The search varies the biaxial strain in the (001) plane until the phonon-limited electron mobility at 300 K normal to the strained plane of AlP (zinc blende) matches 286 cm²/(V s) within 7 cm²/(V s), using PBEsol in Quantum ESPRESSO 7.5. Mobilities combine HSE06 bands (VASP) with GGA electron–phonon couplings (Quantum ESPRESSO). Runs are possible at -2, -1, 0, +1 and +2 % only.

The search begins at 0 %, which yields 524 cm²/(V s). The value is too high, and a single run gives no direction, so the next run uses -1 %. It yields 747 cm²/(V s). A straight line through the last two runs reaches the target at about +1.1 %. The nearest available setting is +1 %, and it gives 300 cm²/(V s). The step went the right way and stopped short, so the run at +2 %, further along, follows and gives 282 cm²/(V s). This meets the target of 286 cm²/(V s) within the tolerance, so no further run follows.